The task is to find, among 10 crystals that contain barium, one with a bulk modulus of 182.33 GPa within 5.00 GPa. Each candidate is calculated in turn with HSE06 in the unnamed code. Given data: the formation energy of every candidate, taken from earlier calculations.

```
candidate      structure  formation energy (eV/atom)
BaMgAl3            I-4m2                       -0.24
BaCaAlRuO6         F-43m                       -2.33
Ba4CaO5             I4/m                       -2.59
BaSr2CaSb2O         I4mm                       -1.69
BaSrO2             P-3m1                       -2.58
BaSrCa2Sb2O         Imm2                       -1.71
BaSrCu2Ge6          Amm2                       -0.33
Ba2SrCaLi4Bi4       C2/m                       -0.97
Ba2ZrPdO6          Fm-3m                       -2.43
BaCa3Sb2O           I4mm                       -1.75
```

To choose the next candidate, use the trend seen earlier for crystals that contain barium: those with a higher formation energy mostly have a lower bulk modulus.

The first candidate is BaMgAl3, with a bulk modulus of 47.57 GPa. To bring the value up, BaCaAlRuO6 is taken next, since its formation energy is lower (-2.33 eV/atom). The result is 185.32 GPa. The search therefore ends here, after two runs, with the crystal that reaches 182.33 GPa.